### Screening of films with (11-20) faces for a target ionisation energy

We sought, among 11 films with (11-20) faces, a crystal with an ionisation energy of 5.2 eV, within 0.1 eV. The ionisation energy was calculated for one candidate at a time with LDA in Quantum ESPRESSO 7.5. Each candidate's band gap is already known from earlier calculations, and the values are tabulated as follows.

\begin{tabular}{lrrr}
\hline
candidate & crystal structure & film & band gap (eV) \\
\hline
HgZnTe2(11-20) & R3m & 8.8 Å & 1.05 \\
GaInAsN(11-20) & R3m & 5.6 Å & 0.23 \\
Li2NbBiO6(11-20) & R-3 & 10.3 Å & 1.02 \\
Si2Ge5C(11-20) & P3m1 & 9.4 Å & 0.15 \\
ScAlO3(11-20) & R3c & 5.0 Å & 4.01 \\
Ga4BiSbP2(11-20) & – & 8 Å, Bi at the surface & 0.76 \\
AlGaPN(11-20) & P3m1 & 3.5 Å & 2.36 \\
Al3GaAsP3(11-20) & R3m & 9.7 Å & 0.81 \\
MgHgSe2(11-20) & P3m1 & 6.4 Å & 1.61 \\
InSb(11-20) & wurtzite & 9.1 Å & 0.98 \\
Li5Br2Cl3(11-20) & R-3m & 7.2 Å & 4.59 \\
\hline
\end{tabular}

The choice of the next candidate draws on earlier results for films with (11-20) faces, in which a larger band gap was mostly accompanied by a higher ionisation energy.

The first candidate is Li2NbBiO6(11-20), for which the ionisation energy comes out at 7.5 eV. The value lies above the target. The next candidate, Si2Ge5C(11-20), has a smaller band gap of 0.15 eV and yields 4.8 eV. Joining the last two points by a straight line suggests a band gap of roughly 0.28 eV. We therefore calculated GaInAsN(11-20) (0.23 eV), the closest of those left, obtaining 5.2 eV. The search thus ends with this crystal, whose value agrees with the target of 5.2 eV within the tolerance.